We next determine the strain along [001] under uniaxial stress that gives ZrHf2TiO8 (Pm) an effective electron mass of 1.42 mₑ, within 0.01 mₑ, through a series of r2SCAN calculations in VASP 6.6.1. Structural relaxation was carried out separately, with PBEsol, ahead of these calculations. Runs are available at 0, +1, +2 and +3 % and at no other settings.

A first run at +3 % returns 1.50 mₑ. Because the first run was already at a limit of the range and came out too high, the remaining choices all fall on one side. +2 % was next in line and produced 1.46 mₑ. The linear estimate based on the last two runs is about +1.0 %. Running at +1 %, the nearest setting on offer, gives 1.44 mₑ. Following a straight line through the two most recent runs, we expect the target around 0.0 %. At 0 %, the nearest available setting, we obtain 1.41 mₑ. This meets the target of 1.42 mₑ within the tolerance, which concludes the search.